For In3Os (P4_2/mnm), we look for the share of Os replaced by Fe that gives a mean nearest-neighbour distance of 2.657 Å, to within 0.003 Å. Each run is a PET-OMat-S calculation in UPET 0.3.1. The choice is restricted to 0, 25, 50 and 100 %, since these are the only settings at which a run can be made.

The search opens with a run at 0 %, which gives 2.694 Å. An extreme setting was used first, and it produced a value above what we want. The search can only go one way from there. The next run, with 25 %, gives 2.675 Å. A straight line through the last two runs reaches the target at about 49 %. The nearest setting available is 50 %, which gives 2.656 Å. This result lies within the tolerance, which completes the search.